At which biaxial strain in the (010) plane does the volume per atom of BiSb3Te6 (R3m) reach 33.63 Å³? A deviation of 0.10 Å³ is allowed. The runs use PBE+D3(BJ) in VASP. The settings at which a calculation may be performed are restricted to 0, +1.5, +3 and +4.5 %.

The first run is at 0 %. It gives 32.01 Å³. So far the result was too low. It is known that stretching a crystal usually gives it more volume. That pointed to +1.5 % as the next setting. The run gave 32.63 Å³.

A straight line through the last two runs reaches the target at about +3.9 %. The nearest available setting is +4.5 %. It gives 34.05 Å³. A linear estimate from the last two runs points to about +3.6 %. The run at +3 % is the nearest possible. Its value is 33.32 Å³. Result: no setting fits. The neighbours +3 % and +4.5 % straddle the target of 33.63 Å³. Both miss it by more than the tolerance. The closer value is 33.32 Å³, for +3 %. A straight line between the two results reaches the target at about +3.6 %.

Below is a summary of all runs. They follow the order in which they were carried out.

| strain (%) | volume per atom (Å³) |
|---|---|
| 0 | 32.01 |
| 1.5 | 32.63 |
| 4.5 | 34.05 |
| 3 | 33.32 |